## A search of crystals that contain hafnium by band gap

Among 12 crystals that contain hafnium, I searched for one with a band gap of 0.48 eV, within 0.04 eV. The calculations used PBE in Quantum ESPRESSO 7.5, one candidate per run. Before these calculations, the structures were relaxed with PBE+D3(BJ). For all candidates, the mean atomic mass is known beforehand:

| candidate | structure | mean atomic mass (u) |
|---|---|---|
| HfMoTeSe3 | P3m1 | 106.49 |
| ZrHfS4 | P2/m | 66.33 |
| Hf3SeS5 | P3m1 | 86.08 |
| Hf3Te2SeS3 | P31m | 107.31 |
| HfSiTe | P4/nmm | 111.39 |
| HfTiSe3S | P3m1 | 82.56 |
| HfS2 | CdI2 type | 80.87 |
| HfNCl | Pmmn | 75.98 |
| HfPtSe2S2 | P2/m | 99.27 |
| HfSe2 | CdI2 type | 112.14 |
| Hf5Se8S2 | P3m1 | 105.89 |
| Hf5Se8S2 | P-3m1 | 105.89 |

Earlier results tell us something about crystals that contain hafnium. When the mean atomic mass is higher, the band gap is mostly smaller. I relied on that.

The first candidate is ZrHfS4. Its band gap comes out as 0.72 eV.

Too high, so I picked HfNCl, whose mean atomic mass is higher at 75.98 u. Its result is 2.21 eV.

With HfNCl, the rule of thumb failed. Other factors besides mean atomic mass matter here. Because the result is too high, HfSe2 is calculated next. Its mean atomic mass of 112.14 u is higher, and it yields 0.28 eV.

A straight line through the last two results puts the target at a mean atomic mass of about 108.39 u. Hf3Te2SeS3 comes nearest among those left, at 107.31 u. It gives 0.00 eV.

The rule of thumb doesn't hold for Hf3Te2SeS3. Its result moved away from the target, so mean atomic mass is not the whole story. Since the value is too low, we pick HfPtSe2S2 with its lower mean atomic mass (99.27 u) and obtain 0.47 eV.

That matches the target of 0.48 eV. The search ends with this crystal, after five runs.